### Finding the pressure that gives HfPbSO2 (Pmm2) a chosen band gap

For HfPbSO2 (Pmm2), the question is which pressure brings the band gap to 1.24 eV within 0.01 eV. Calculations with PBEsol in VASP 6.6.1 were used to find out. The calculations were limited to the settings 0, 4, 8, 12 and 16 GPa. Any answer therefore refers to one of these values rather than to a point in between.

The first run, at 0 GPa, gives 1.33 eV. The first run used the setting at one end of the available range, and the value it gave was too high. This meant that only the settings on one side of it were left to try, so the next run used 4 GPa, which gave 1.28 eV. A linear estimate based on the last two runs gives about 7.2 GPa. The nearest available setting is 8 GPa, and there the result is 1.24 eV. This lies close enough to the target of 1.24 eV, and the search was therefore stopped after three runs.